### Finding the pressure that gives GaB3As2N2 (Pmm2) a chosen lattice parameter a

The task is to find the pressure that brings the lattice parameter a of GaB3As2N2 (Pmm2) to 3.1813 Å, within 0.0004 Å. Each run is an rVV10 calculation in VASP 6.6.1. Only the settings 0, 2, 4 and 6 GPa are open to us.

At 0 GPa, the first run yields 3.1843 Å. At this point the value is too high. A known fact helps here: pressure usually shortens the lattice parameters. It points the search toward 4 GPa. The value for 4 GPa is 3.1783 Å. Draw a straight line through the last two results. It meets the target near 2.0 GPa. We run the nearest setting, 2 GPa, and get 3.1812 Å. This falls within the tolerance. No further runs are needed.